### Minimum direct gap of Zr2SiGeO8 (I-4) as a function of biaxial strain in the (001) plane

At what biaxial strain in the (001) plane does the minimum direct gap of Zr2SiGeO8 (I-4) come to 4.384 eV, within 0.020 eV? To answer this, we carried out PBE calculations with CP2K. Only the settings -3, -2, -1 and 0 % are accessible in these calculations.

The search begins at 0 %, with a result of 4.056 eV.
Because the first run was made at an extreme setting and its value came out too low, the search can move in one direction only. With −2 %, the result is 4.371 eV.
This is within the tolerance, so the search is complete.